Using VASP and r2SCAN, we sought the biaxial strain in the (100) plane at which the median optical transition energy of MgSiAs2 (I-42d) comes to 4.58 eV, with a tolerance of 0.01 eV. The possible settings are -4.5, -3, -1.5 and 0 %, and no others.

The first run, at -3 %, gives 4.61 eV.

The value is too high. With only one point, the direction is unclear, so we try -4.5 %, which gives 4.63 eV.

That moved away from the target. Going the other way, to 0 %, gives 4.54 eV.

A linear estimate from the last two runs puts the target at about -2.0 %, so we run the closest setting, -1.5 %, and get 4.58 eV.

The result is within tolerance, which ends the search after four runs.